# Searching crystals that contain rhenium for a target Fermi velocity

The aim is to find, among 12 crystals that contain rhenium, one with a Fermi velocity of 7.2 ×10⁵ m/s to within 0.2 ×10⁵ m/s. I compute the Fermi velocity for one candidate at a time using LDA in VASP. The table gives the volume per atom of every candidate, as obtained in earlier calculations.

| candidate | structure | volume per atom (Å³) |
|---|---|---|
| TiRe | Cmmm | 14.5 |
| TiFeRhRe | P4mm | 13.1 |
| TiFeIrRe | P4mm | 13.3 |
| TiFeNiRe | P4mm | 12.3 |
| ReTeSe | R3m | 21.3 |
| TaRe | Cmmm | 15.7 |
| VRe | CsCl type | 13.4 |
| TiFeCoRe | P4mm | 12.2 |
| NbRe2 | I4/mmm | 15.4 |
| ReSeS | R3m | 17.7 |
| ReW | CsCl type | 15.0 |
| VAlRe2 | F-43m | 13.8 |

Since earlier results for crystals that contain rhenium mostly pair a larger volume per atom with a higher Fermi velocity, I use the volume per atom to pick which candidate to try.

For the first candidate, VRe, the calculation gives 5.3 ×10⁵ m/s.

The value lies below the target, so I select TaRe, with a larger volume per atom of 15.7 Å³. I find 7.1 ×10⁵ m/s.

This crystal matches the target of 7.2 ×10⁵ m/s within the tolerance, so it is the one I was looking for. The search took two runs.